This section searches 13 films that contain iodine for one whose electron affinity is 2.500 eV, within 0.100 eV. Each candidate is calculated in turn with HSE06@PBE in GPAW 26.7.0. Structural relaxation had been done earlier, with PBE. For each candidate, the band gap is already known from earlier calculations and is given below.

| candidate | crystal structure | film | band gap (eV) |
|---|---|---|---|
| CsInI2(10-10) | P-3m1 | 17.9 Å | 3.10 |
| LiI(110) | – | 11 Å, I at the surface | 4.47 |
| BiSI(010) | Pnma | 8.3 Å | 2.88 |
| LiPbIO(010) | C2/m | 6.1 Å | 3.74 |
| CsTlICl(110) | P4mm | 14.1 Å | 3.71 |
| Cs2SnI4Br2(110) | Imm2 | 20.6 Å | 1.40 |
| Cs2PtI2Br4(110) | – | 8 Å, I at the surface | 1.81 |
| BaI2(001) | Pnma | 16.3 Å | 4.57 |
| CaIF(11-20) | P6_3/mmc | 11.0 Å | 4.72 |
| CsRbI2(11-20) | R-3m | 5.4 Å | 4.60 |
| Li5I3Br2(110) | – | 11 Å, Br at the surface | 4.11 |
| Ag2IBr(100) | P4/nmm | 8.6 Å | 2.43 |
| Li5H2I3(110) | – | 11 Å, H at the surface | 3.49 |

Since earlier results for films that contain iodine show that those with a larger band gap mostly have a smaller electron affinity, the band gap of each candidate offered a guide to where its electron affinity would lie.

Starting with CsTlICl(110), the calculation gives 1.819 eV.

This is too low, so a crystal with a smaller band gap is next: CsInI2(10-10), whose band gap is 3.10 eV. It gives 2.527 eV.

The target is reached with CsInI2(10-10), at 2.527 eV. In total, two runs were made.